The task: among 12 crystals that contain carbon, find one with a Young's modulus of 254.4 GPa, within 20.0 GPa. Each candidate takes a PBEsol calculation in the unnamed code, run one after another.

Earlier calculations give the formation energy of each candidate:

| candidate | formation energy (eV/atom) |
|---|---|
| TiAlC2 (R-3m) | -0.1331 |
| CaB3C3 (R3m) | 0.0372 |
| TaW2Mo2C5 (P-6m2) | -0.2435 |
| SiGe4Sn3C8 (Fmm2) | 0.4825 |
| NbAlMoC (P-6m2) | -0.4060 |
| HfTaVC3 (Imm2) | -0.6771 |
| TiMoSiC (P6_3mc) | -0.6262 |
| TiAlMoC (P6_3mc) | -0.5739 |
| SrHfC4 (C2/m) | 0.0295 |
| V2AlC (R-3m) | -0.4910 |
| Hf2Nb4C3 (C2/m) | -0.6009 |
| SiPbC2 (P3m1) | 0.8551 |

We can use a trend from earlier results: in crystals that contain carbon, a higher formation energy usually comes with a lower Young's modulus.

The first candidate is SrHfC4, with a Young's modulus of 132.1 GPa. Since the value is too low, the next candidate has a lower formation energy: NbAlMoC with -0.4060 eV/atom, giving 312.8 GPa. The last two results give a linear estimate of about -0.2653 eV/atom for the formation energy. Of the remaining crystals, TaW2Mo2C5, at -0.2435 eV/atom, is nearest, and it gives 595.6 GPa. The result for TaW2Mo2C5 moved away from the target, against the rule of thumb, so formation energy is not all that counts. We continue the search. Since the value is too high, the next candidate has a higher formation energy: TiAlC2 with -0.1331 eV/atom, giving 260.9 GPa. That matches 254.4 GPa closely enough, and we have found our crystal.